### Finding the thickness of a film with (100) faces that gives SnO2 (P4_2/mnm) a target mean nearest-neighbour distance

Here I determine, with MACE-MPA-0 calculations in MACE, the thickness of a film with (100) faces at which SnO2 (P4_2/mnm) has a mean nearest-neighbour distance of 2.0512 Å within 0.0010 Å. I can give results for 4.8, 7.2, 9.5 and 11.9 Å only, since these are the settings at which runs are possible.

At 9.5 Å, the first result is 2.0577 Å. As the value is too high and one run leaves the direction open, my second run is at 7.2 Å, with 2.0505 Å. This result is within the tolerance, which ends the search after two runs.